The task is to find the biaxial strain in the (010) plane at which TiSi (Cmmm) has a maximum zone-centre phonon frequency without LO shift of 329 cm⁻¹, allowing a deviation of 2 cm⁻¹. To do so, we perform calculations with PBEsol in GPAW. In the present case, a calculation can be run at 0, +1.5, +3 and +4.5 % only.

At 0 %, the calculated value is 366 cm⁻¹. Since the first run sat at the edge of the available settings and its value was too high, the remaining settings all lie on one side. Of these, +1.5 % is tried next and gives 352 cm⁻¹. The last two runs define a straight line, which crosses the target at approximately +4.0 %. At the nearest available setting, +4.5 %, we obtain 328 cm⁻¹. The result meets the target of 329 cm⁻¹ within the tolerance, and no further runs are needed.